This brief looks among 12 crystals of three elements for one with a minimum direct gap of 5.23 eV, with a tolerance of 0.20 eV. Runs use HSEsol in the unnamed code, one candidate at a time. All calculations start from structures relaxed with PBE. For guidance, here is the mean atomic mass of each candidate, known beforehand.

```
candidate         mean atomic mass (u)
In2HgS4 (P-42m)                   79.8
TiZnO3 (Pna2_1)                   32.2
Hf3TiO8 (I-42m)                   59.3
InBiO2 (P4mm)                     88.9
AlBO3 (R-3c)                      17.2
Al2SbP (R3m)                      51.7
Cs2SnCl6 (Fm-3m)                  66.4
Cd2TeSe (R3m)                    107.8
LiTaO3 (Cmcm)                     47.2
TiSiO4 (P-42_1m)                  23.3
CaTiO3 (P4mm)                     27.2
CdZnS2 (P3m1)                     60.5
```

For crystals of three elements, earlier results show mean atomic mass and minimum direct gap mostly moving in opposite directions: a higher mean atomic mass usually means a smaller minimum direct gap. I pick candidates accordingly.

Starting with Cs2SnCl6, I obtain 3.91 eV.

Since the value falls short, I move to a lower mean atomic mass and choose LiTaO3 (47.2 u). The result is 5.25 eV.

The result is close enough to 5.23 eV. I take this crystal as the answer.